# Finding the biaxial strain in the (10-10) plane that gives Zr (hcp) a chosen volume per atom

For Zr (hcp), what biaxial strain in the (10-10) plane gives a volume per atom of 22.8 Å³ within 0.1 Å³? Calculations with r2SCAN, done in VASP, will tell us. Keep in mind that the search is limited to the settings -3, -1.5, 0, +1.5 and +3 %, because runs can only be carried out at these.

We begin at 0 % and obtain 23.5 Å³. The result so far is too high. Since stretching a crystal usually gives it more volume, the next setting should lie on the side that corrects this, so we ran -1.5 %, which gave 23.1 Å³. The last two runs define a straight line, and it meets the target at about -2.6 %. Since -3 % is the nearest setting we can use, we run there and find 22.8 Å³. The value is within the tolerance, which completes the search after three runs.